# Pressure needed for a given lattice parameter c in SnPb3S4 (Cmmm)

We search for the pressure that brings the lattice parameter c of SnPb3S4 (Cmmm) to 4.10 Å. The tolerance is 0.01 Å. All runs use r2SCAN in VASP. Runs are possible only at 0, 1.5, 3, 4.5 and 6 GPa.

We start at 0 GPa. The result is 4.20 Å. So far the result is too high. Since pressure usually shortens the lattice parameters, the next run uses 1.5 GPa. The result is 4.16 Å. Not far enough yet. Continuing in the same direction to 3 GPa gives 4.13 Å. By a linear estimate, the target lies at about 4.5 GPa. The next run is at 4.5 GPa, the nearest available setting. It yields 4.10 Å. The tolerance is met, so the search ends. It took four runs in total.